Which of 10 crystals of two elements reaches a density of 3.86 g/cm³, to within 0.40 g/cm³? Candidates are calculated in turn with PBE in the unnamed plane-wave code. The search can draw on the mean atomic mass, which is known for every candidate:

```json
[
  {"candidate": "BeC3 (Cu3Au type)", "mean atomic mass (u)": 11.26},
  {"candidate": "Sb2As3 (R-3m)", "mean atomic mass (u)": 93.66},
  {"candidate": "BaSi12 (P-31m)", "mean atomic mass (u)": 36.49},
  {"candidate": "TaSi7 (Fm-3m)", "mean atomic mass (u)": 47.19},
  {"candidate": "RhRu2 (P6_3/mmc)", "mean atomic mass (u)": 101.68},
  {"candidate": "Sn3Br2 (P-3m1)", "mean atomic mass (u)": 103.19},
  {"candidate": "HfH8 (P-62m)", "mean atomic mass (u)": 20.73},
  {"candidate": "IrRu4 (P6_3/mmc)", "mean atomic mass (u)": 119.30},
  {"candidate": "Al2Au (F-43m)", "mean atomic mass (u)": 83.64},
  {"candidate": "SiC (rock salt)", "mean atomic mass (u)": 20.05}
]
```

Among crystals of two elements, a higher mean atomic mass mostly goes with a higher density, according to earlier results. The search uses this trend to pick the next candidate.

Calculation starts with RhRu2, whose density comes out at 12.15 g/cm³.

The next candidate, SiC, has a lower mean atomic mass of 20.05 u, chosen because the last result was too high. Its result is 3.99 g/cm³.

This is the crystal sought, and the search ends.